Calculations in GPAW with PBEsol are used here. They should find the pressure at which Si5Ge (Imm2) reaches a density of 2.988 g/cm³, within 0.010 g/cm³. Each run must use one of the listed settings. These are 0, 2, 4, 6 and 8 GPa.

The search begins at 8 GPa, with a result of 3.095 g/cm³. Here the result is too high. It is known that pressure raises the density. Following this, we try 6 GPa. It yields 3.043 g/cm³. Draw a straight line through the last two results. It hits the target at about 3.9 GPa. We run the nearest setting, 4 GPa, and get 2.989 g/cm³. The result matches 2.988 g/cm³ within the tolerance. We stop here.